Calculations with CHGNet 0.3.0 in the chgnet package were run to find the biaxial strain in the (11-20) plane that brings the density of CdSnO3 (R32) to 6.88 g/cm³, within 0.01 g/cm³. For this search, the permitted settings are -1.6, -0.8, 0, +0.8 and +1.6 % and no others.

With the first setting, +0.8 %, the value is 6.83 g/cm³.

So far the value is too low. Since stretching a crystal usually lowers its density, the next setting lies on the side that corrects this, and 0 % gives 6.88 g/cm³.

After two runs, the setting 0 % gives 6.88 g/cm³, which meets the target.